I search 10 crystals that contain chlorine for an effective electron mass of 0.348 mₑ, allowing 0.030 mₑ. One candidate at a time, I compute the effective electron mass with mBJ in VASP. Before these calculations, I relaxed the crystal structures with r2SCAN.

From earlier calculations, the candidates have the following minimum direct gaps.

| candidate | structure | minimum direct gap (eV) |
|---|---|---|
| Ga4Cl7 | R-3m | 3.7 |
| Tl2AgBiCl6 | Fm-3m | 3.5 |
| Tl2SnCl6 | Fm-3m | 3.6 |
| LiCl | rock salt | 8.5 |
| CsSrCl3 | cubic perovskite | 7.5 |
| Cs2AgBiCl6 | Fm-3m | 3.5 |
| CaMgNCl | I-4m2 | 2.7 |
| Cs2LiLuCl6 | R-3m | 6.8 |
| RbKInAgCl6 | F-43m | 2.5 |
| CsZnCl3 | cubic perovskite | 3.9 |

I choose using a trend from earlier results for crystals that contain chlorine: where the minimum direct gap is larger, the effective electron mass is mostly larger as well. First I calculate Tl2AgBiCl6: 0.479 mₑ. The value is too high, so the next candidate is CaMgNCl, with a smaller minimum direct gap of 2.7 eV. It yields 0.332 mₑ. This crystal meets the requirement, and the search ends.